The target is a band gap of 3.14 eV ± 0.02 eV for AlGaO3 (R3). The biaxial strain in the (0001) plane is varied and each setting is evaluated with PBE in VASP 6.6.1. Calculations are available only at the following settings: 0, +0.75, +1.5 and +2.25 %.

Starting at 0 %, the calculation returns 3.61 eV. An extreme setting was tried first. Its result was too high, which leaves only the settings on one side of it. Of these, +1.5 % is run next and gives 3.32 eV. A straight line through the last two runs reaches the target at about +2.43 %. The nearest available setting, +2.25 %, gives 3.14 eV. As this is within tolerance of the target value, no further runs are needed.